Calculations with LDA in SIESTA were made, one candidate at a time, to find which of 13 crystals that contain mercury reached a mean nearest-neighbour distance of 2.494 Å, within 0.010 Å. The mean atomic mass of each candidate was already known and is listed in the following table.

```
candidate      structure  mean atomic mass (u)
ZnHgTeSe            Pmm2                118.14
BeCd2HgTe4          Pmm2                118.10
Hg2SeS               R3m                128.05
Cd3HgO4            Pm-3m                 75.23
ZnCd2Hg2S5          Imm2                 85.17
Cd3Hg2Te5          I-4m2                137.64
Cd3Hg2S5           I-4m2                 89.87
Ba2Ca2Cu3HgO8     P4/mmm                 54.63
MgHg2S3             P3m1                 86.94
ZnHgS2                Cm                 82.52
MgCdHgSe3           P3m1                 95.70
Zn5HgS6               Pm                 59.99
AlGaHgSe2           C2/m                 91.05
```

For crystals that contain mercury, a higher mean atomic mass had mostly coincided with a larger mean nearest-neighbour distance in earlier results, so candidates were selected with this in mind. The search began with Cd3HgO4, which gave 2.343 Å. To bring the value up, the search moved to a higher mean atomic mass: MgCdHgSe3, with 95.70 u, gave 2.593 Å. The last two results, joined by a straight line, pointed to a mean atomic mass of about 87.59 u. The nearest remaining candidate, MgHg2S3 with 86.94 u, gave 2.489 Å. This crystal therefore matched the target of 2.494 Å, and the search was complete after three runs.